Calculations with r2SCAN in VASP are run on one candidate at a time to find which of 9 aluminium vacancies has a defect formation energy of 3.99 eV, within 0.20 eV.

The following table lists the candidates together with their outward shift of the neighbours, which earlier calculations had already provided.

```
candidate	crystal structure	defect	mean outward shift of neighbours (Å)
ScAl2N3	Immm	Al vacancy, cell of 29 atoms	0.146
AlGaInSb3	P3m1	Al vacancy, cell of 23 atoms	-0.502
AlGa2As3	Cmc2_1	Al vacancy, cell of 23 atoms	-0.079
TiTa2NbAl12	Pmmm	Al vacancy (site 5 of 6), cell of 31 atoms	-0.029
Al3In3Sb4As2	P3m1	Al vacancy (site 2 of 3), cell of 47 atoms	-0.130
AlAs	wurtzite	Al vacancy, cell of 35 atoms	-0.045
Al5GaAs3P3	P3m1	Al vacancy (site 2 of 5), cell of 47 atoms	0.033
AlCu3	Pmmn	Al vacancy, cell of 31 atoms	-0.026
Al3GaO6	R3	Al vacancy (site 1 of 3), cell of 39 atoms	0.174
```

For aluminium vacancies, earlier results show that the outward shift of the neighbours and the defect formation energy mostly rise together, with a larger outward shift of the neighbours usually meaning a higher defect formation energy. This pattern guided which candidates were tried.

1. The search starts with the Al vacancy in Al3GaO6, whose defect formation energy comes out at 12.85 eV.
2. Being above the target, this calls for a smaller outward shift of the neighbours. The next candidate is therefore the Al vacancy in AlGaInSb3, whose outward shift of the neighbours of -0.502 Å leads to 2.45 eV.
3. The result is too low. A crystal with a larger outward shift of the neighbours is chosen next, namely the Al vacancy in Al3In3Sb4As2, with -0.130 Å, and the calculation gives 2.99 eV.
4. To bring the value up, the search turns to the Al vacancy in AlGa2As3, which has a larger outward shift of the neighbours of -0.079 Å. Its result is 4.11 eV.

That result matches the target of 3.99 eV, so this crystal is the one that was sought.